Crystals of space group P-4m2: locating a crystal with a prescribed band gap

To identify a crystal with a band gap of 0.707 eV (tolerance 0.090 eV) among 9 crystals of space group P-4m2, AM05 calculations were run in SIESTA for one candidate at a time. The table below gives the mean nearest-neighbour distance for each candidate, as obtained in previous calculations.

```
candidate,mean nearest-neighbour distance (Å)
LaTaO4,2.1646
NaAgHgTe2,2.8725
GaBP2,2.1139
CdZnS2,2.4057
YTaO4,2.0963
TiGeO4,1.8678
GaAlN2,1.9125
Ga2SbP,2.4800
ScTaO4,2.0123
```

For crystals of space group P-4m2, previous results indicated that a larger mean nearest-neighbour distance was mostly accompanied by a smaller band gap. This trend was used to choose the next candidate. For GaAlN2, the first crystal calculated, the result was 2.878 eV. The value was above the target. A crystal with a larger mean nearest-neighbour distance, Ga2SbP at 2.4800 Å, was calculated next and yielded 0.169 eV. A straight line through the last two results placed the target at a mean nearest-neighbour distance of about 2.3673 Å. Of the remaining candidates, CdZnS2 came closest (2.4057 Å) and gave 1.598 eV. No further candidate was calculated. Taken together, the results and the search rule indicated mean nearest-neighbour distance between 2.4057 Å and 2.4800 Å for the wanted crystal, yet no untried candidate had a value there. Of all the results, that of Ga2SbP came closest, with 0.169 eV.